# Finding a crystal with a given transverse speed of sound among crystals that contain oxygen

The target is a transverse speed of sound of 2.809 km/s with a tolerance of 0.200 km/s, among 12 crystals that contain oxygen. Calculations use PBEsol+D3(BJ) in SIESTA, one candidate at a time. The table lists the volume per atom of each candidate, taken from earlier calculations.

| candidate | volume per atom (Å³) |
|---|---|
| LuAl3O6 (R3) | 9.42 |
| SrMg3O4 (Pm-3m) | 11.72 |
| AlInO3 (R3c) | 10.06 |
| GeO2 (rutile) | 9.56 |
| MgO (rock salt) | 9.27 |
| SiO2 (rutile) | 7.80 |
| Ca2MgO3 (P-3m1) | 11.92 |
| BaSrAgSbO6 (I-4) | 13.75 |
| SrO (rock salt) | 16.49 |
| Sr6SnPbO2 (Fm-3m) | 25.62 |
| Ca8Bi4SO (Cmmm) | 26.95 |
| ZnSnO3 (R32) | 11.37 |

Among crystals that contain oxygen, a larger volume per atom has mostly gone with a lower transverse speed of sound in earlier results, and the search uses this.

The first calculation, for SiO2, gives a transverse speed of sound of 6.998 km/s. The last result is above the target, so Sr6SnPbO2 follows, whose volume per atom of 25.62 Å³ is larger. It yields 2.802 km/s. This is the crystal the search was looking for. It took two runs.